For CsBaSb4 (Pm), we look for the biaxial strain in the (100) plane that gives a volume per atom of 41.381 Å³ within 0.050 Å³. Each run is a calculation with PBE in VASP 6.6.1. Calculations can be carried out only at the following settings: -1, -0.5, 0, +0.5 and +1 %.

Starting at −1 %, the value comes out as 40.639 Å³. Because the current value is too low and stretching a crystal usually gives it more volume, the setting is moved accordingly. The run at −0.5 % gives 40.881 Å³. The last two runs suggest, by a linear estimate, a setting of about +0.53 %. The closest one available is +0.5 %, and it yields 41.381 Å³. The result falls within the tolerance, and the search stops after three runs.